Calculations with HSE06@PBE in GPAW 26.7.0 are used to find the pressure at which the minimum direct gap of AlIn2As2P (Cm) comes to 1.85 eV, within 0.02 eV. All geometries had first been relaxed with LDA, a different method from the one used here. The available runs cover 0, 1.5, 3 and 4.5 GPa and nothing in between.

The search opens at 0 GPa, where the result is 1.56 eV.

The search began at one boundary of the settings, where the value proved too low. Moving to the only side left, it tries 3 GPa and finds 1.84 eV.

This result falls inside the tolerance, and the search stops here.